I wanted to know at which biaxial strain in the (0001) plane the band gap of Sc2GaInO6 (R3) would come to 3.74 eV, within 0.02 eV. This was worked out with LDA calculations in Quantum ESPRESSO. All crystals had first been relaxed with PBEsol, and these structures were then used for the calculations. Runs were possible only at the settings -2.25, -1.5, -0.75 and 0 %, so the calculations were limited to these values.

I started at 0 %, which gave 3.69 eV.

Since the first run had been at the end of the available settings and its value was too low, the remaining candidates all lay on one side. Running -1.5 % next gave 3.85 eV.

A linear estimate from the last two runs put the target at about -0.47 %. The closest setting available was -0.75 %, and the run there gave 3.77 eV.

The search stopped with no setting inside the tolerance. Between the neighbouring settings -0.75 % and 0 % the result passed 3.74 eV, but neither point was near enough. The closest was -0.75 %, which gave 3.77 eV. Drawing a straight line between the two results gave roughly -0.47 % for the target.